ZrSn3S8 (single layer): locating the strain along the line at right angles to a shortest lattice vector under uniaxial stress that yields a chosen electron affinity

This entry records a search for the strain along the line at right angles to a shortest lattice vector under uniaxial stress at which ZrSn3S8 (single layer) has an electron affinity of 5.34 eV, to within 0.01 eV. All runs use PBE0@PBE in GPAW 26.7.0. The geometries were not relaxed in these calculations but taken from an earlier relaxation with PBE. Only the settings -1.5, -0.75, 0, +0.75 and +1.5 % were available for the calculations.

A first calculation was made at +0.75 %. It gave 5.31 eV. The value falls short of the target, and one run alone does not indicate the direction. A second run at 0 % gave 5.27 eV. A straight line through the last two runs reaches the target at about +1.31 %. The nearest available setting, +1.5 %, gave 5.34 eV. This result falls within the accepted tolerance around the target of 5.34 eV. No further setting was tested.